The task was to identify which of 12 crystals that contain tungsten has a shear modulus of 171.84 GPa within 6.00 GPa. The shear modulus was computed successively for individual candidates with PET-MAD-S 1.6 in UPET 0.3.1. For each candidate, the formation energy is already available from earlier calculations and is given in the table below.

\begin{tabular}{lr}
\hline
candidate & formation energy (eV/atom) \\
\hline
VWSi2C4 (P3m1) & 0.0853 \\
RuWC2 (P3m1) & 0.4679 \\
Hf4WC5 (Immm) & -0.8945 \\
ZrWTe4 (Pc) & -0.2688 \\
Ta2WMoCN (Pm) & -0.5091 \\
W2SiB (P-6m2) & -0.1041 \\
ZrWC (Pm) & 0.0470 \\
WTeS6 (P4/mmm) & 0.3999 \\
W2MoSi6 (Fmmm) & -0.3620 \\
Ta2NbW3C5 (P1) & -0.3138 \\
W2Ge3C5 (I-4m2) & 0.5157 \\
W4Mo3 (Fmm2) & -0.0024 \\
\hline
\end{tabular}

Earlier results for crystals that contain tungsten show that those with a higher formation energy mostly have a lower shear modulus. This trend was used to guide the choice among the candidates. The search started with RuWC2, whose shear modulus comes out as 16.51 GPa. Since the result is too low, Ta2WMoCN, whose formation energy is lower at -0.5091 eV/atom, was calculated next, giving 93.77 GPa. To raise the result, we selected a crystal with a lower formation energy: Hf4WC5, at -0.8945 eV/atom. Its calculation yields 166.54 GPa. This agrees with the target of 171.84 GPa within the tolerance, so this crystal is the one sought, identified after three runs.